**Searching crystals that contain sulfur for a wanted effective electron mass**

I am looking for a crystal among 11 crystals that contain sulfur whose effective electron mass is 0.224 mₑ, within 0.020 mₑ. Each candidate is calculated in turn with PBEsol in VASP 6.6.1.

For each candidate, the table below lists the band gap from earlier calculations.

| candidate | structure | band gap (eV) |
|---|---|---|
| Ag5BiS4 | Cmc2_1 | 0.47 |
| CaYCu3S4 | P-43m | 1.25 |
| Cd4SeS3 | P-43m | 0.84 |
| Zn6Cd6Te2SeS9 | P31m | 0.64 |
| Mg5PbSe4S2 | Cm | 1.48 |
| Zn8TeSeS6 | Cm | 0.86 |
| Rb2ZnSeSO6 | R-3m | 3.80 |
| ZnIn2Se3S | Cm | 0.93 |
| KLuS2 | R-3m | 2.10 |
| BeCd2SeS2 | P3m1 | 0.88 |
| SiS2 | I-42d | 2.91 |

For crystals that contain sulfur, earlier results suggest that a larger band gap mostly goes with a larger effective electron mass, and the choice of candidates follows this. I start with ZnIn2Se3S, which gives 0.122 mₑ. Below target. The next choice is Mg5PbSe4S2, with a larger band gap of 1.48 eV, giving 0.682 mₑ. That is too high, so the next candidate should have a smaller band gap: CaYCu3S4, with 1.25 eV. It gives 0.257 mₑ. Summary after three runs: the search found no crystal. With 0.224 mₑ as the target, the search rule and the results in hand place the wanted band gap between 0.93 eV and 1.25 eV, and no remaining candidate has a value there. The closest result was 0.257 mₑ, for CaYCu3S4.